The biaxial strain in the (001) plane at which CdHgSeS (Pmm2) reaches a chosen density

Using PET-OMat-S in UPET, we calculate the density of CdHgSeS (Pmm2) at several values of the biaxial strain in the (001) plane until it reaches 6.08 g/cm³, within 0.01 g/cm³. Calculations are available only at 0, +1.2, +2.4 and +3.6 %, so the answer has to be chosen from among these settings.

The search opens with a run at 0 %, which gives 6.19 g/cm³.
We know that stretching a crystal usually lowers its density. With the value so far too high, this tells us to continue with +2.4 %, and that run yields 6.12 g/cm³.
Drawing a straight line through the last two results, we expect the target near +3.8 %. We therefore run at +3.6 %, the closest available setting, and obtain 6.09 g/cm³.
This meets the target of 6.08 g/cm³ within the tolerance, which ends the search.